The question considered here is which of 12 films that contain tin reaches a surface energy of 0.725 J/m² to within 0.040 J/m². Calculations in UPET with PET-OMat-S address it, candidate by candidate.

Values of the mean nearest-neighbour distance, obtained in earlier calculations, are available for all candidates and are given below.

| candidate | crystal structure | film | mean nearest-neighbour distance (Å) |
|---|---|---|---|
| Ge2SnTe2S(010) | Cm | 6.3 Å | 2.631 |
| CdSnTe3(11-20) | R3m | 8.7 Å | 2.867 |
| TiSnS4(110) | Imma | 7.5 Å | 2.400 |
| Sc2Ni2SnTe(11-20) | R3m | 8.6 Å | 2.555 |
| TaSi2SnC2(11-20) | P3m1 | 9.3 Å | 2.035 |
| Na4SnS4(001) | P-42_1c | 10.4 Å | 2.596 |
| Ge4SnTe4S(010) | Cm | 4.2 Å | 2.717 |
| ZnSnN2(11-20) | P3m1 | 3.4 Å | 1.952 |
| GeSn4Te5(100) | I4 | 9.8 Å | 2.932 |
| Cu3Sn(100) | Pmmn | 8.5 Å | 2.626 |
| SrMoSnO6(11-20) | P312 | 8.0 Å | 1.950 |
| CoSn2(101) | I4/mcm | 4.1 Å | 2.583 |

Among films that contain tin, a larger mean nearest-neighbour distance has generally been found to accompany a lower surface energy in earlier results. The selection of candidates is guided accordingly.

1. For GeSn4Te5(100), the first crystal considered, the surface energy comes out as 0.189 J/m².
2. Since the result falls short of the target, the next candidate is chosen with a smaller mean nearest-neighbour distance. This is Sc2Ni2SnTe(11-20), with a mean nearest-neighbour distance of 2.555 Å, and its calculation yields 1.231 J/m².
3. The straight line defined by the last two results reaches the target at a mean nearest-neighbour distance of approximately 2.738 Å. The next calculation is therefore made for Ge4SnTe4S(010), whose mean nearest-neighbour distance of 2.717 Å is closest, and gives 0.173 J/m².
4. A linear estimate from the last two results puts the target near a mean nearest-neighbour distance of 2.632 Å. The closest remaining candidate is Ge2SnTe2S(010) (2.631 Å), which yields 0.336 J/m².
5. The result is below the target, which points to a crystal with a smaller mean nearest-neighbour distance. For CoSn2(101), with a mean nearest-neighbour distance of 2.583 Å, the value obtained is 0.721 J/m².

With this result, the crystal sought has been found, the target of 0.725 J/m² having been met after five runs.